## Search over biaxial strain in the (100) plane for the target volume per atom of CoNiB (Fmmm)

At which biaxial strain in the (100) plane does the volume per atom of CoNiB (Fmmm) reach 8.727 Å³, within 0.010 Å³? We answer this with SevenNet-0 calculations in SevenNet 0.13.0. Only the settings -3.6, -2.4, -1.2 and 0 % are available for runs.

The search begins at -2.4 %, with a result of 8.565 Å³. The current result is too low, and stretching a crystal usually gives it more volume. The next run therefore uses 0 % and yields 8.733 Å³. That is within the tolerance, which ends the search after two runs. Interpolating between the runs puts exactly 8.727 Å³ at about -0.09 %.